Using r2SCAN in GPAW 26.7.0, we calculate the Young's modulus of 10 crystals of space group I-42d one at a time until one reaches 84.54 GPa, within 3.00 GPa.

Each candidate has already had its volume per atom calculated, and these earlier results are summarised below.

| candidate | volume per atom (Å³) |
|---|---|
| CdSnSb2 | 34.81 |
| ZnGeAs2 | 22.47 |
| ZnSiP2 | 18.90 |
| ZnCdSe2 | 25.46 |
| MgGeP2 | 22.11 |
| GaCuS2 | 18.80 |
| MgSiAs2 | 23.46 |
| Ga2GeS | 22.19 |
| NaAlSe2 | 26.18 |
| ZnSiAs2 | 21.45 |

Among crystals of space group I-42d, a larger volume per atom has mostly gone together with a lower Young's modulus in earlier results. This trend, which we apply only within crystals of space group I-42d, guides our choice. For the first candidate, MgGeP2, the calculation gives 90.22 GPa. Since the result is above the target, we turn to a crystal with a larger volume per atom, namely ZnGeAs2 (22.47 Å³). It gives 110.71 GPa. This goes against the rule of thumb, since ZnGeAs2 lands further from the target. Other things than the volume per atom matter too, and the search carries on. Since the result is above the target, we turn to a crystal with a larger volume per atom, namely ZnCdSe2 (25.46 Å³). It gives 58.21 GPa. On a straight line through the last two points, the target corresponds to a volume per atom of about 23.96 Å³. We therefore take MgSiAs2, whose volume per atom of 23.46 Å³ is the closest left, and obtain 83.22 GPa. This crystal satisfies the target of 84.54 GPa, which ends the search.